**Finding the pressure that gives BeO (wurtzite) a target phonon-limited electron mobility at 300 K**

Target: a phonon-limited electron mobility at 300 K of 318.46 cm²/(V s) for BeO (wurtzite), to within 7.00 cm²/(V s), by varying the pressure. Calculations were done with PBEsol in Quantum ESPRESSO 7.5. For the mobility, the bands were fitted to HSE06 in VASP, and the electron–phonon couplings come from a GGA in Quantum ESPRESSO. Only 0, 5, 10 and 20 GPa can be used as settings for the runs.

The run at 10 GPa comes out at 391.26 cm²/(V s).

The value is above the target. With only one point the direction is unclear, so a second run at 0 GPa was made, giving 460.76 cm²/(V s).

The last two points, joined by a straight line, meet the target at about 20.5 GPa. We used 20 GPa, the nearest setting, which gives 323.28 cm²/(V s).

This is close enough to 318.46 cm²/(V s), and the search ends after three runs.